Reaching a set mean nearest-neighbour distance in Sr2NF (Fd-3m) by changing the thickness of a film with (001) faces

For Sr2NF (Fd-3m), which thickness of a film with (001) faces brings the mean nearest-neighbour distance to 2.5247 Å, within 0.0040 Å? We calculate it with SevenNet-l3i5, using SevenNet. Any run has to use one of 5.3, 7.9, 10.6 and 13.2 Å. Settings in between are not available.

Run one, at 7.9 Å: 2.5800 Å. That is too high. One run does not tell us which way to go, so we try 13.2 Å next and get 2.5947 Å. Wrong direction. We switch to 5.3 Å on the other side and get 2.5227 Å. That lands within the tolerance around the target 2.5247 Å, and we stop.

Here are all of those runs together, in the order we ran them.

| thickness (Å) | mean nearest-neighbour distance (Å) |
|---|---|
| 7.9 | 2.5800 |
| 13.2 | 2.5947 |
| 5.3 | 2.5227 |